## Choosing the thickness of a hydrogen-capped film with (110) faces that gives Si (diamond) its target minimum direct gap

We seek the thickness of a hydrogen-capped film with (110) faces at which Si (diamond) has a minimum direct gap of 2.113 eV (tolerance 0.060 eV). The minimum direct gap is calculated with PBE, using VASP 6.6.1. The runs are restricted to 3.9, 7.7, 11.6 and 15.5 Å, and no other settings are available.

Starting at 7.7 Å, the calculation gives 1.240 eV. Since the result falls short of the target and one run gives no direction, we next try 11.6 Å and obtain 0.998 eV. Since the last step went the wrong way, 3.9 Å, on the opposite side, is tried next, giving 2.147 eV. This is within the tolerance of the target, so the search ends here.